This search determines the biaxial strain in the (0001) plane that brings the Poisson's ratio of ZnBeS2 (P3m1) to 0.263, within 0.002. Calculations use PBEsol and are performed in Quantum ESPRESSO. Runs are available only at the following settings: -3, -1.5, 0, +1.5 and +3 %.

The first run is made at 0 % and gives 0.279. Result too high. To establish the direction, the next run is at -3 %: 0.299.

From a linear estimate the target lies at about +2.4 %. At +3 %, the nearest available setting, the value is 0.257. Assuming a linear dependence between the last two runs gives +2.1 %. The closest setting available, +1.5 %, yields 0.268. The search ends without a setting that satisfies the tolerance. Adjacent settings +1.5 % and +3 % bracket the target of 0.263, but both miss it by more than the tolerance. +1.5 % comes closest, with 0.268. By linear interpolation, the target would be reached at about +2.2 %.